Question: at which biaxial strain in the (001) plane does the band gap of Ge3SnSe2S2 (Pm) reach 0.45 eV, within 0.02 eV? Answered by calculations with LDA in SIESTA. All structures were first relaxed with rev-vdW-DF2. Restriction: the setting is limited to -1.6, -0.8, 0, +0.8 and +1.6 %.

The first run is at 0 % and gives 0.71 eV. The value is too high. One run does not give the direction, so a second run follows at +0.8 %: 0.79 eV.

Away from the target, so the direction is reversed. Run at -0.8 %: 0.63 eV. The last step went the right way but not far enough, so -1.6 %, further on, is next. It gives 0.46 eV. That meets the target of 0.45 eV within the tolerance, so no further run is needed.